This search asks which of 11 crystals that contain oxygen has a basal-plane lattice thermal conductivity at 300 K of 22 W/(m K) to within 1 W/(m K). Candidates are calculated one by one with PBEsol, using VASP 6.6.1. From earlier calculations, the candidates have the following transverse speeds of sound.

```
candidate,transverse speed of sound (km/s)
TeO3 (R-3c),4.013
Ba2AuClO2 (R-3m),1.534
Mg4ZnO5 (I4/mmm),5.152
MgZn2O3 (P3m1),2.982
MgSnB2O6 (R-3),4.330
RbAlC2O6 (R-3),3.321
ZrHfO4 (I4_1/a),3.001
CaMgC2O6 (R-3),3.990
Mg6ZnO7 (I4/mmm),5.364
Zn2GaIn3O8 (R-3m),3.117
Sr2CaO3 (P-3m1),3.720
```

Earlier results for crystals that contain oxygen show that those with a higher transverse speed of sound mostly have a higher basal-plane lattice thermal conductivity at 300 K. This guides the choice of candidates. We start with RbAlC2O6, which gives 5 W/(m K). We need a higher value, so we choose Mg4ZnO5 with its higher transverse speed of sound of 5.152 km/s. It gives 22 W/(m K). This crystal meets the target of 22 W/(m K), so the search stops after two runs.